The aim here is to find the thickness of a film with (10-10) faces at which LiIO3 (P6_3) has a band gap of 3.493 eV, within 0.040 eV. The calculations use PBEsol in VASP. Keep in mind that results exist only at 4.7, 9.4, 14 and 18.7 Å.

A first calculation at 4.7 Å comes out at 4.419 eV. An extreme setting was tried first. The value there is too high. Only one direction is left open. Setting 9.4 Å is run next. It yields 3.867 eV. The last step went the right way but not far enough, so the next run goes further, to 14 Å. It gives 3.603 eV. Since the last step helped but not enough, we push on to 18.7 Å, which gives 3.496 eV. That result is within the tolerance, which ends the search.